For SiGeO4 (Cmmm), the maximum zone-centre phonon frequency without LO shift depends on the strain along [100] under uniaxial stress. Runs with PBEsol in VASP 6.6.1 are used to find where it equals 888 cm⁻¹, within 2 cm⁻¹. Runs are possible at -1.5, -0.75, 0, +0.75 and +1.5 % and at no other setting.

Starting at 0 %, we obtain 871 cm⁻¹.

The result lies below the target. A single run cannot reveal the trend, so the next run is at -0.75 %. The value there is 879 cm⁻¹.

By a linear estimate, the target lies at about -1.59 %. The closest setting we can use is -1.5 %, which gives 889 cm⁻¹.

This value is close enough to the target of 888 cm⁻¹. No further run is needed.